### A target bulk modulus among crystals of three elements

The task: find one of 9 crystals of three elements whose bulk modulus is 80.96 GPa, within 4.00 GPa. We calculate candidates one by one with CHGNet 0.3.0 in the chgnet package.

Earlier work gives us the volume per atom for all candidates. The table collects them.

```
candidate,structure,volume per atom (Å³)
Cr3NiO6,R3,10.1
SrCdO2,P4/mmm,16.2
Al2CuO4,spinel,9.7
ZrWO4,P2/c,14.4
SrRuO3,cubic perovskite,12.6
Ga2BAs3,P3m1,19.9
WGeO5,Pmma,11.4
Mn3SeO6,R-3,11.8
GaInN2,Pmn2_1,13.7
```

Earlier data on crystals of three elements show a trend. Those with a larger volume per atom mostly have a lower bulk modulus. We let this trend guide the search.

1. First we calculate Mn3SeO6. We get 126.84 GPa.
2. Too high. SrCdO2 has a larger volume per atom, 16.2 Å³. Its result is 90.74 GPa.
3. We need a lower value, so we move to a larger volume per atom. Ga2BAs3 has 19.9 Å³ and gives 79.10 GPa.

This crystal meets the target. No further calculation is needed.